The target is a formation energy of -2.451 eV/atom, with a tolerance of 0.100 eV/atom. We compute candidates from 14 crystals of three elements one after the other, using PBEsol in Quantum ESPRESSO 7.5. Each candidate comes with a known mean atomic mass, as listed here:

```
candidate  structure  mean atomic mass (u)
K4Cl3F         Pm-3m                    35
ZnSiO3            Cm                    28
InBN2          I-42d                    38
Si2Sn3Pb3       P3m1                   129
Ge3SeS2        P-3m1                    60
ZnPbS2          R-3m                    84
InNO3            R3m                    35
ZrTi3Si4      P2_1/m                    43
LiIn3O2         R-3m                    64
Zr2Ti3N5        Immm                    40
Nb6C5N         P-31m                    53
Zn4HgAs3      P4/mmm                    86
SrCa2F6        P-3m1                    31
LiVF3       P6_3/mmc                    23
```

The choice follows a trend seen in earlier results for crystals of three elements. Those with a higher mean atomic mass mostly also have a higher formation energy. The first candidate is ZrTi3Si4, and its formation energy comes out as -0.874 eV/atom. To lower the result, we pick LiVF3, whose mean atomic mass is lower at 23 u. The calculation gives -2.514 eV/atom. This crystal is the one the search looks for, and the search ends after two runs.